## Target density of BeTe (zinc blende): scan over share of Te replaced by Se

Calculations with PET-OMAD-S+D3(BJ) in UPET 0.3.1 were used to find the share of Te replaced by Se giving BeTe (zinc blende) a density of 5.14 g/cm³, within 0.04 g/cm³. The set of settings was fixed in advance at 0, 25, 50, 75 and 100 %, so runs could be made at these values only.

At 50 %, the first run gave 4.97 g/cm³.
Too low so far. One run alone could not show the direction, and a second was made at 100 %, with 4.47 g/cm³.
A straight line through the last two runs reached the target at about 33 %. The nearest setting available, 25 %, gave 5.16 g/cm³.
This was within the tolerance, and the search ended after three runs.